Screening crystals that contain fluorine for a target minimum direct gap

Among 12 crystals that contain fluorine, a crystal with a minimum direct gap of 11.12 eV, within 0.20 eV, is sought. Each candidate is calculated in turn with G0W0@PBE using VASP. The calculations used structures previously relaxed with PBEsol. The table below gives the known mean atomic mass of each candidate.

| candidate | structure | mean atomic mass (u) |
|---|---|---|
| SrCaF4 | P4/mmm | 33.95 |
| KHgF3 | cubic perovskite | 59.34 |
| KAlF4 | Cmmm | 23.68 |
| CsNaF2 | P4/mmm | 48.47 |
| LiF | wurtzite | 12.97 |
| KF | rock salt | 29.05 |
| KNaMgF4 | I4mm | 23.20 |
| SrPbF4 | R-3m | 61.80 |
| NaF | rock salt | 20.99 |
| BaZnAsF | P4/nmm | 74.16 |
| NaSbF6 | Fm-3m | 32.34 |
| ZrNF | half-Heusler | 41.41 |

As a guide, earlier data on crystals that contain fluorine show that the minimum direct gap is mostly smaller for those whose mean atomic mass is higher. The search starts with KHgF3, which gives 5.26 eV. Since the value falls short of the target, a crystal with a lower mean atomic mass is chosen next. This is KAlF4, at 23.68 u, which gives 11.00 eV. This matches the target within the tolerance, so this crystal is the one sought.